## Finding a crystal with a set surface energy among films that contain indium

Among 12 films that contain indium, one with a surface energy of 2.11 J/m² is sought. The tolerance is 0.02 J/m². Candidates are calculated one after another with PET-OMat-S in UPET 0.3.1.

For each candidate, the mean nearest-neighbour distance is already known from previous calculations. The table collects these values.

```
candidate          crystal structure    film  mean nearest-neighbour distance (Å)
Ga2In2Te5S(010)                   Cm   4.2 Å                                2.598
ScInN2(10-10)                   R-3m   4.7 Å                                2.118
AlInAsP(100)                  Pmn2_1  10.2 Å                                2.435
In3Sb2As(100)                  I-4m2   4.5 Å                                2.741
La2InNi2(101)                 P4/mbm   5.2 Å                                2.546
Al2InSb3(100)                  I-4m2   6.7 Å                                2.732
InCuSe2(11-20)                   R3m   4.1 Å                                2.463
ZnInAsTe(11-20)                  R3m   6.4 Å                                2.560
Al4InAs2P3(11-20)                R3m   4.0 Å                                2.360
InN(001)                   rock salt  11.6 Å                                2.333
In4SbAsP2(010)                    Cm   8.6 Å                                2.613
AlInSbAs(110)                 P222_1   8.8 Å                                2.584
```

The choice of candidates is guided by earlier results. For films that contain indium, those with a larger mean nearest-neighbour distance mostly have a lower surface energy.

The search starts with InCuSe2(11-20). The result is 0.22 J/m². The result is too low. So the search turns to a smaller mean nearest-neighbour distance. The choice is ScInN2(10-10), at 2.118 Å. Its result is 2.12 J/m². The tolerance is met. The search ends after two runs.